The question here is at which share of Al replaced by Ga the elastic constant C44 of Al3InO6 (R3) reaches 68.12 GPa, within 2.00 GPa. We answer it with PBE calculations in the unnamed code. You can choose from 0, 33.3, 66.7 and 100 %. Other settings cannot be run.

To begin, we calculate at 0 %. The result is 94.42 GPa. With the first run at the end of the range already too high, every remaining candidate lies on one side. The workflow picks 66.7 % and obtains 68.09 GPa. This meets the target within the tolerance. The search took two runs in total.